We look for the strain along [11-20] under uniaxial stress at which Ca3P2 (P-3m1) has an effective electron mass of 0.69 mₑ. A deviation of up to 0.01 mₑ is accepted. The calculations use PBEsol in VASP. The available settings are limited to -2, -1, 0, +1 and +2 %.

At -1 %, the first run gives 0.65 mₑ. The value so far is too low. The direction of change is not yet known. A run at +1 % is made to find it. It gives 0.53 mₑ. Drawing a straight line through the last two results gives about -1.7 % for the target. The nearest setting available is -2 %. It yields 0.69 mₑ. The result lies within the tolerance. The search took three runs in total.

The table below lists all runs described above, in the order in which they were made.

```
strain (%),electron mass (mₑ)
-1,0.65
1,0.53
-2,0.69
```